## Setting the product of resistivity and mean free path of CaSi (Cmcm) through the pressure

The goal is a product of resistivity and mean free path of 22.343 ×10⁻¹⁶ Ω m² for CaSi (Cmcm), within 0.100 ×10⁻¹⁶ Ω m². We look for the pressure that gives it. The runs use PBEsol in VASP 6.6.1. Nothing between the listed points is computed. The available settings are 0, 2, 4, 6 and 8 GPa.

First try: 2 GPa. That gives 23.309 ×10⁻¹⁶ Ω m². The value is above the target. We do not yet know the direction, so the next run is at 6 GPa. That gives 22.273 ×10⁻¹⁶ Ω m². That is close enough to the target. The search took two runs. If we interpolate between the runs, we get about 5.73 GPa for exactly 22.343 ×10⁻¹⁶ Ω m².